The aim is to find the pressure at which CaCO3 (R-3c) attains an electronic permittivity of 2.861 (tolerance 0.005). Calculations with PBEsol in VASP 6.6.1 are used to answer this. The admissible settings are limited to 0, 2, 4 and 6 GPa.

A first calculation is made at 2 GPa, with the result 2.823.

The value falls short of the target, and one run alone does not indicate the direction of change. A second run at 0 GPa yields 2.794.

A straight line through the last two runs reaches the target at about 4.6 GPa. The nearest available setting, 4 GPa, gives 2.851.

The direction was correct, though the step was too small. At 6 GPa, further on, the value is 2.877.

The search ends without a suitable setting. Settings 4 GPa and 6 GPa are adjacent and bracket the target of 2.861, but both results fall outside the tolerance. Of the two, 4 GPa comes closest, at 2.851. A straight line between them would meet the target near 4.8 GPa.